Calculations with VASP at the PBEsol level are employed to determine the biaxial strain in the (0001) plane at which the strain normal to the plane of Al4As3P (R3m) equals 0.85 % within 0.20 %. In practice this question can only be addressed at -3, -1.5, +1.5 and +3 %, since these are the only settings at which runs are possible.

At +3 %, the initial calculation yields −1.52 %.

The result so far was too low, and since a crystal that is stretched in a plane usually gets thinner across it, the next run used +1.5 %, which gave −0.77 %.

Linear estimation from the two most recent results places the target near −1.7 %. The closest setting on offer is −1.5 %, where the result is 0.86 %.

This lies within the tolerance, and the search ended there.